This entry tracks a search for the biaxial strain in the (11-20) plane that brings the mean nearest-neighbour distance of NbN (NiAs type) to 2.1853 Å, within 0.0008 Å, using PBEsol calculations in the unnamed plane-wave code. Bear in mind that we can only look at -0.5, 0, +0.5 and +1 %, since those are the settings for which runs can be done here.

A first calculation at 0 % yields 2.1941 Å.

The value so far is too high. Since stretching a crystal usually moves its atoms apart, the next setting to try is -0.5 %, which gives 2.1852 Å.

That meets the target within the tolerance, which ends the search after two runs.